## Finding a target Young's modulus among crystals that contain indium

Question: which of these 10 crystals that contain indium reaches a Young's modulus of 36 GPa, within 2 GPa? We answer it with PET-OMAD-S in UPET, one candidate per run. Earlier calculations give the volume per atom of each candidate. The table lists them.

```
candidate   structure  volume per atom (Å³)
Li2InAs        P4/mmm                17.160
AlIn2As2P        P3m1                25.461
In5As2P2N         R3m                24.392
GaInP2          P-4m2                22.669
Al2In3P4N         R3m                21.182
Al2Ga3InN6         Cm                11.691
In2AuSn2       I4/mmm                23.886
In3Au2Sn         R-3m                23.634
AlInTe3           R-3                29.086
AlIn4P5         I-4m2                24.311
```

We use a trend from earlier results. In crystals that contain indium, a larger volume per atom usually comes with a lower Young's modulus.

The first candidate is AlIn2As2P. The calculation gives 76 GPa. The value is above the target. So the next crystal should have a larger volume per atom. AlInTe3 has 29.086 Å³, and it gives 34 GPa. This is the crystal we were looking for.